Using PBE in VASP, we go through 12 films with (11-20) faces that contain fluorine one at a time, looking for an ionisation energy of 5.47 eV within 0.20 eV.

The table lists the mean nearest-neighbour distance of each candidate, as known from earlier calculations.

| candidate | crystal structure | film | mean nearest-neighbour distance (Å) |
|---|---|---|---|
| CsLaNF(11-20) | R3m | 5.8 Å | 2.451 |
| NaYF4(11-20) | R-3m | 3.9 Å | 2.175 |
| LuF3(11-20) | P-3m1 | 3.9 Å | 2.130 |
| CaClF(11-20) | P6_3/mmc | 3.9 Å | 2.392 |
| BaSrF4(11-20) | R-3m | 4.3 Å | 2.455 |
| CsRbF2(11-20) | R-3m | 4.2 Å | 2.671 |
| NaBiF4(11-20) | R-3m | 8.2 Å | 2.262 |
| RbAsF6(11-20) | R-3 | 7.8 Å | 1.928 |
| KCaCO3F(11-20) | P-6m2 | 5.2 Å | 1.799 |
| NaInF4(11-20) | R-3m | 7.8 Å | 2.139 |
| CsBiF6(11-20) | R-3 | 4.1 Å | 2.158 |
| CsSbF6(11-20) | R-3 | 8.2 Å | 2.069 |

For films with (11-20) faces that contain fluorine, earlier results suggest a simple rule: a larger mean nearest-neighbour distance mostly means a lower ionisation energy. We follow it here.

Our first calculation, for RbAsF6(11-20), gives 9.44 eV. Too high, so we move to a larger mean nearest-neighbour distance and try NaBiF4(11-20) (2.262 Å), which gives 6.64 eV. A linear estimate from the last two results points to a mean nearest-neighbour distance of roughly 2.402 Å. The closest remaining candidate is CaClF(11-20), at 2.392 Å, which gives 8.07 eV. Contrary to the tendency, the result for CaClF(11-20) moves away from the target. Other factors besides the mean nearest-neighbour distance matter, and we go on. Since the result is above the target, we pick CsRbF2(11-20), with a larger mean nearest-neighbour distance of 2.671 Å. Result: 5.39 eV. This is the crystal we were looking for, found after four runs.